### Search over biaxial strain in the (10-10) plane for a chosen volume per atom of Zn5CdSeS5 (P3m1)

Question: at which biaxial strain in the (10-10) plane does the volume per atom of Zn5CdSeS5 (P3m1) reach 21.494 Å³, within 0.040 Å³? I answer it with Stillinger-Weber calculations in LAMMPS 22 Jul 2025. My calculations are restricted to -1.6, -0.8, 0, +0.8 and +1.6 %, so the answer has to come from those runs.

First run at -0.8 %: 20.934 Å³. The last result is too low, and stretching a crystal usually gives it more volume. I therefore chose +0.8 % as the next setting. Result: 21.298 Å³. From a straight line through the last two runs the target should lie at about +1.66 %. At +1.6 %, the closest I can use, I get 21.481 Å³. That is within the tolerance, so I stop here after three runs.